For LiGe2BiO6 (P4/mmm), the change in volume per atom should come to -5.7 %, within 0.2 %. Calculations with PBE in the unnamed code determine the pressure needed. Calculations are available only at the following settings: 3, 6, 9 and 12 GPa.

The search begins at 9 GPa, with a result of -4.6 %. This is too high, and one run does not show which way to go. A second run at 3 GPa gives -1.7 %. The linear estimate from the last two runs is about 11.3 GPa. We take 12 GPa, the nearest setting available, and obtain -5.8 %. Here the result meets the tolerance, and the search ends.